At which strain along [100] under uniaxial stress does the transverse strain of WSiGe (Cmcm) reach 0.253 %, within 0.020 %? Calculations with LDA in VASP are used to answer this. Calculations are available at -1.6, -0.8, +0.8 and +1.6 % and at no other settings.

Starting at +0.8 % gives a value of −0.111 %. So far the result is too low. It is known that a crystal that is stretched in one direction usually shrinks across it, and this points the search toward −1.6 %. The value there is 0.245 %. With 0.245 % at −1.6 %, the target of 0.253 % is reached within the tolerance. The search took two runs.